# Finding a crystal with a chosen formation energy among crystals of space group Fmmm

This search goes through 11 crystals of space group Fmmm to find one with a formation energy of −0.2436 eV/atom within 0.0200 eV/atom. The calculations use PBE in CP2K, one crystal at a time.

For all candidates, the mean atomic mass is known in advance. The values are as follows.

```json
[
  {"candidate": "TiW2", "mean atomic mass (u)": 138.5},
  {"candidate": "Ta2VSi6", "mean atomic mass (u)": 64.6},
  {"candidate": "VW2Si6", "mean atomic mass (u)": 65.2},
  {"candidate": "TiMo4", "mean atomic mass (u)": 86.3},
  {"candidate": "Nb2W3", "mean atomic mass (u)": 147.5},
  {"candidate": "TaMo2", "mean atomic mass (u)": 124.3},
  {"candidate": "NbW2", "mean atomic mass (u)": 153.5},
  {"candidate": "Ta2W3", "mean atomic mass (u)": 182.7},
  {"candidate": "HfTaSi", "mean atomic mass (u)": 129.2},
  {"candidate": "Cd2Bi", "mean atomic mass (u)": 144.6},
  {"candidate": "W2Si3", "mean atomic mass (u)": 90.4}
]
```

Earlier results for crystals of space group Fmmm show that those with a higher mean atomic mass mostly have a higher formation energy. This guides the choice of the next candidate.

A first calculation, for W2Si3, yields 0.2894 eV/atom. The result lies above the target. We therefore move to a lower mean atomic mass and calculate Ta2VSi6 (64.6 u), which yields −0.3593 eV/atom. From a linear estimate through the last two results, the target lies near a mean atomic mass of 69.2 u. The closest remaining candidate is VW2Si6, at 65.2 u, which gives −0.3303 eV/atom. The result lies below the target. We therefore move to a higher mean atomic mass and calculate TiMo4 (86.3 u), which yields −0.0567 eV/atom. Taken together, the results and the search rule indicate that the wanted crystal should have a mean atomic mass in the range from 65.2 u to 86.3 u. None of the untried candidates has a mean atomic mass in this range, so the search stops here. Of all crystals computed, VW2Si6 came closest, with −0.3303 eV/atom.